Using UPET 0.3.1 and PET-OMat-S, a series of runs was performed on WMo (Cmme) to locate the pressure at which its lattice parameter c equals 8.8542 Å within 0.0060 Å. Calculations are available only at 0, 3, 6 and 12 GPa.

Starting at 0 GPa, the calculation returns 8.9717 Å. The result up to this point is too high. Given that pressure usually shortens the lattice parameters, the setting 6 GPa is taken next, and it gives 8.9081 Å.

A straight line through the last two runs reaches the target at about 11.1 GPa. The nearest available setting, 12 GPa, gives 8.8508 Å. This value meets the target within the tolerance, and the search is therefore complete.

For reference, the runs are summarised below in the order of their execution.

```
pressure (GPa)	c (Å)
0	8.9717
6	8.9081
12	8.8508
```